Single layers selected by their ionisation energy

Among 9 single layers, we search for one whose ionisation energy equals 7.33 eV to within 0.10 eV. Each candidate is calculated in turn with r2SCAN+rVV10 in VASP 6.6.1. The geometries were taken from an earlier relaxation with r2SCAN.

The band gap of every candidate is already known from earlier calculations and is collected below.

| candidate | band gap (eV) |
|---|---|
| CdMoSO6 | 3.31 |
| ScTeCl | 2.32 |
| Hf4Te5Se3 | 0.16 |
| Mo2SeS3 | 1.67 |
| SnAsSe | 2.04 |
| HfSn2Se6 | 0.66 |
| Zr2SeS3 | 1.21 |
| CdMoSeO6 | 3.75 |
| CdMoTeO6 | 3.58 |

The choice of candidates is guided by earlier results for single layers, in which a larger band gap usually came with a higher ionisation energy. The first candidate is Hf4Te5Se3, and its ionisation energy comes out as 4.93 eV. This is too low, so a crystal with a larger band gap is chosen next: ScTeCl, with a band gap of 2.32 eV. It gives 7.26 eV. This crystal is therefore the one being looked for, and the search stops.